It is to be determined at which biaxial strain in the (0001) plane a mean nearest-neighbour distance of 2.596 Å ± 0.002 Å is obtained for SnS2 (CdI2 type). PBE+D3(BJ) calculations are run in VASP for this. Runs may be carried out at -2, -1, 0, +1 and +2 %, and at no other settings.

First, 0 % is tried. This gives 2.582 Å. Because stretching a crystal usually moves its atoms apart, a value that is too low indicates on which side the next setting should lie. The setting +2 % was taken and yielded 2.603 Å. About +1.3 % is obtained as a linear estimate from the last two runs. +1 % is the nearest setting available, and 2.592 Å is found there. Between the neighbouring settings +1 % and +2 % the target of 2.596 Å is crossed, yet neither result falls within the tolerance. The best result, 2.592 Å, was obtained at +1 %. If a straight line is drawn between the two results, 2.596 Å is reached at about +1.4 %.